The task is to determine the pressure at which the Fermi velocity of Au3Ge (Fm-3m) reaches 12.777 ×10⁵ m/s, within 0.060 ×10⁵ m/s. This is addressed by calculations with r2SCAN in GPAW. Calculations are available only at the following settings: 0, 5, 10 and 15 GPa.

At 10 GPa, the initial run gives 12.905 ×10⁵ m/s. The result lies above the target. To establish the direction, a second run is carried out at 15 GPa, which yields 13.054 ×10⁵ m/s. From a straight line through the previous two points, the target should be reached at roughly 5.7 GPa. The next run, at 5 GPa, gives 12.628 ×10⁵ m/s. Although the results for 5 GPa and 10 GPa enclose the target of 12.777 ×10⁵ m/s, neither lies within the tolerance, and no setting between them is available. The closest result is 12.905 ×10⁵ m/s, obtained with 10 GPa. A linear estimate puts the required setting at about 7.7 GPa.